# Search of crystals that contain chlorine for a given band gap

Which of 8 crystals that contain chlorine has a band gap of 3.519 eV, within 0.100 eV? Candidates are calculated one by one with HSEsol in VASP 6.6.1. Structures were relaxed beforehand with PBE+D3(BJ).

Mean atomic mass is already known for all candidates:

| candidate | structure | mean atomic mass (u) |
|---|---|---|
| BiSbI4Cl4 | Pmmm | 98.0 |
| NbSbI4Cl4 | Pmmm | 86.4 |
| BiTeCl | P6_3mc | 124.0 |
| VBiAs2Cl2 | Pm | 80.1 |
| GaCuCl4 | C2/m | 45.8 |
| CaCdCl4 | C2/m | 49.0 |
| Al2PBrCl2 | P2/m | 39.3 |
| TiCdCl6 | C2 | 46.6 |

Among crystals that contain chlorine, earlier results link a higher mean atomic mass to a smaller band gap in most cases. The search uses this to pick the next candidate.

CaCdCl4 is run first and gives 5.078 eV. The result is above target, so NbSbI4Cl4, with a higher mean atomic mass of 86.4 u, is next. It gives 0.000 eV. This lies below the target. A crystal with a lower mean atomic mass is tried next: VBiAs2Cl2, at 80.1 u. The result is 0.000 eV. After three runs, the search stops here. The trend in the results and the search rule place the wanted mean atomic mass between 49.0 u and 80.1 u, and no untried crystal has a value there. The nearest was CaCdCl4's, at 5.078 eV.